This search covers 9 crystals that contain lanthanum. The target is a bulk modulus of 36 GPa, within 3 GPa. We run PBEsol in VASP for one candidate at a time. We already know the mean nearest-neighbour distance of every candidate from earlier calculations:

| candidate | mean nearest-neighbour distance (Å) |
|---|---|
| La2O3 (P-3m1) | 2.418 |
| LaLuO3 (P-6m2) | 2.289 |
| LaZnHg2 (Heusler) | 3.110 |
| La3ScP4 (Pm-3m) | 2.917 |
| LaAs (rock salt) | 3.055 |
| La3Mg (Cu3Au type) | 3.553 |
| La4P3Se (Pm-3m) | 2.991 |
| NaLi2LaBi2 (P-3m1) | 2.962 |
| LaAlO3 (R-3c) | 2.016 |

For crystals that contain lanthanum, earlier results show that a larger mean nearest-neighbour distance mostly goes with a lower bulk modulus. We use this to pick the next candidate.

1. First we calculate La3ScP4. Its bulk modulus is 80 GPa.
2. The value is above the target. So the next crystal should have a larger mean nearest-neighbour distance. La3Mg has 3.553 Å, and it gives 34 GPa.

This matches the target of 36 GPa. The search ends here.